For ThAu2 (P6/mmm), we want a density of 11.948 g/cm³ (within 0.200 g/cm³) and ask which share of Au replaced by Co gives it. Calculations with r2SCAN in the unnamed plane-wave code were used to find out. Only the settings 0, 25, 50, 75 and 100 % were possible for the runs.

The run at 0 % comes out at 15.243 g/cm³. The value from the first run, at the extreme setting, was too high. With only one direction left to go, we moved on to 50 %. This run gave 12.681 g/cm³. Following a straight line through the two latest points, the target should be at roughly 64 %. At 75 %, the closest setting available, we get 11.531 g/cm³. Neither 50 % nor 75 % gets within the tolerance of the target, even though 11.948 g/cm³ lies between their results and no setting lies between them. The best we have is 75 % at 11.531 g/cm³. Interpolating linearly gives an estimate of about 66 %.